The task is to find one of 14 crystals that contain antimony whose effective electron mass is 0.40 mₑ, within 0.02 mₑ. The effective electron mass is obtained from calculations with mBJ in VASP 6.6.1, made for a single candidate at a time. The crystal structures used here had been relaxed beforehand with PBEsol.

As a starting point, the following table lists the minimum direct gap for each candidate, as known from earlier calculations.

| candidate | structure | minimum direct gap (eV) |
|---|---|---|
| Al4SbAs3 | R3m | 1.45 |
| In4SbAs2P | Pmm2 | 0.40 |
| Al5GaSb4P2 | Cm | 1.10 |
| SnSb2O6 | P-31m | 2.22 |
| Al2GaSb3 | Imm2 | 1.63 |
| AlSb | zinc blende | 2.22 |
| In3SbP2 | I-4m2 | 0.73 |
| Li2BiSbO6 | R3 | 3.05 |
| AlGa3In2Sb6 | Cm | 0.63 |
| Al4Ga2Sb3As3 | Cm | 1.06 |
| Al2InSbP2 | I-4m2 | 1.64 |
| TaSbO5 | P2/m | 2.56 |
| B3SbAsP | P3m1 | 2.00 |
| Al3SbAsP | P3m1 | 1.34 |

The candidates are chosen with a rule drawn from earlier results for crystals that contain antimony, in which those with a larger minimum direct gap have mostly shown a larger effective electron mass.

1. A first calculation, for Li2BiSbO6, gives 0.72 mₑ.
2. As the last result is too high, we move to Al2InSbP2, whose minimum direct gap is smaller at 1.64 eV, and obtain 0.31 mₑ.
3. Joining the last two results by a straight line suggests a minimum direct gap of about 1.95 eV for the target. Among the crystals not yet calculated, B3SbAsP, with 2.00 eV, lies nearest, and its result is 0.33 mₑ.
4. The value is below the target, and the next candidate is therefore SnSb2O6, whose minimum direct gap of 2.22 eV is larger. Its result is 0.41 mₑ.

This meets the target 0.40 mₑ within the tolerance, and the search among the crystals concludes after four runs.